### Thickness of a film with (110) faces as a control on the density of states near the Fermi level of Al2CoRu (Heusler)

Using r2SCAN in the unnamed plane-wave code, we searched for the thickness of a film with (110) faces giving a density of states near the Fermi level of 0.575 states/eV per atom for Al2CoRu (Heusler), to within 0.020 states/eV per atom. The search was limited to the settings for which runs were possible, namely 4.2, 6.2, 8.3 and 10.4 Å.

At 10.4 Å, the first result was 0.502 states/eV per atom. Because the first run, at an extreme setting, already gave a value that was too low, the search could only move in one direction. 8.3 Å came next and gave 0.562 states/eV per atom. This was within the tolerance, and the search ended after two runs.